At which biaxial strain in the (10-10) plane does ThHg2 (P6_3/mmc) have a density of states near the Fermi level of 0.54 states/eV per atom, within 0.01 states/eV per atom? Calculations with WC in FLEUR provide the answer. Before these calculations, the structures were relaxed with a different method, r2SCAN. The calculations can only be run at the following settings: -3.6, -2.4, -1.2 and 0 %.

A first calculation at 0 % yields 0.41 states/eV per atom.

Since the first run, made at the end of the range, gave a value that was too low, every setting that could raise it lies on the same side. We take -1.2 % next and find 0.46 states/eV per atom.

A straight line through the last two runs reaches the target at about -3.1 %. The nearest setting available is -3.6 %, which gives 0.61 states/eV per atom.

The linear estimate from the last two runs is about -2.5 %. The nearest available setting is -2.4 %, and there the value is 0.54 states/eV per atom.

This is within the tolerance of the target, so the search ends here.

The table below lists every run described above, in the order in which it was made.

| strain (%) | DOS within 0.2 eV of the Fermi level (states/eV per atom) |
|---|---|
| 0 | 0.41 |
| -1.2 | 0.46 |
| -3.6 | 0.61 |
| -2.4 | 0.54 |